This search looks for the share of Se replaced by S at which Bi2TeSe2 (R-3m) has a lattice parameter c of 10.151 Å, within 0.008 Å. Each run uses HSE06+D3 in VASP. Runs are available only at 0, 33.3, 66.7, 83.3 and 100 %.

At 100 %, the first run gives 10.132 Å. The starting setting was the most extreme one available. Its value fell short of the target. Settings on the far side do not exist, so the search moved the other way. With 66.7 %, the value is 10.206 Å.

Since the target is between the results at 66.7 % and 100 %, the next run is at 83.3 %. It gives 10.174 Å. The settings 83.3 % and 100 % are neighbours. The target of 10.151 Å lies between their results. Neither result is within the tolerance. The closer one is 100 %, with 10.132 Å. A straight line between the two results reaches the target at about 92 %.

The table below lists all runs described above, in the order in which they were made.

| share replaced (%) | c (Å) |
|---|---|
| 100 | 10.132 |
| 66.7 | 10.206 |
| 83.3 | 10.174 |